The aim is to find the biaxial strain in the (001) plane at which InAs (zinc blende) has a maximum zone-centre phonon frequency without LO shift of 221.2 cm⁻¹, to within 0.8 cm⁻¹. Each run uses MACE-MPA-0 in MACE. Calculations are available only at -4.5, -3, -1.5 and 0 %.

The first run, at 0 %, gives 205.7 cm⁻¹. A value too low at the extreme setting leaves settings on one side only. Of these, -3 % comes next. Its result is 216.4 cm⁻¹.

A straight line through the last two runs reaches the target at about -4.3 %. The nearest available setting is -4.5 %, which gives 221.2 cm⁻¹. The search ends here, after three runs. The result is within the tolerance.